Matching a wanted electron affinity within films that contain gallium

This search goes through 12 films that contain gallium looking for an electron affinity of 3.885 eV, within 0.040 eV. We run PBE+D4 in VASP on one candidate at a time. For the geometry, we relied on structures relaxed earlier with PBEsol. Earlier calculations already give the band gap of each candidate, listed below.

```
candidate	crystal structure	film	band gap (eV)
GaN(110)	–	11 Å, Ga at the surface	1.58
Ga5B2N7(110)	–	11 Å, B at the surface	1.32
GaAlAs2(11-20)	P3m1	8.0 Å	1.43
Ga2Se3(0001)	P6_122	16.0 Å	0.98
Ga2O3(0001)	R-3c	6.7 Å	3.15
Ga2PN(100)	Pmn2_1	3.5 Å	2.61
Ga3Sb2As(100)	I-4m2	8.4 Å	0.45
Ga5In2N7(110)	–	11 Å, In at the surface	0.23
Al2GaP2N(11-20)	P3m1	3.6 Å	1.85
GaInO3(0001)	R-3	18.8 Å	1.75
GaIn2SbAs2(11-20)	P3m1	6.5 Å	0.35
GaAs(11-20)	wurtzite	12.0 Å	1.13
```

For films that contain gallium, past results suggest that a smaller electron affinity usually comes with a larger band gap. We pick candidates with that in mind. The search opens with Ga5In2N7(110). Its electron affinity is 4.420 eV. The value is too high, so we went for GaAs(11-20), which has a larger band gap of 1.13 eV. It gives 3.862 eV. That does it. GaAs(11-20) gives 3.862 eV, which meets the target of 3.885 eV, after two runs in total.